The question for CoGe (P2_13) is at which biaxial strain in the (001) plane its mean nearest-neighbour distance reaches 2.339 Å, within 0.002 Å. We answer it with PBEsol calculations in GPAW. For this study, runs are limited to -3.6, -2.4, -1.2 and 0 %, with nothing in between.

First up is -3.6 %, giving 2.317 Å. So far the result is too low. We know that stretching a crystal usually moves its atoms apart, so that points to -1.2 % as the next setting. It gives 2.360 Å. A linear estimate from the last two points puts the target near -2.4 %, so we run the closest setting, -2.4 %, and get 2.339 Å. Close enough to the target of 2.339 Å, so we are done after three runs.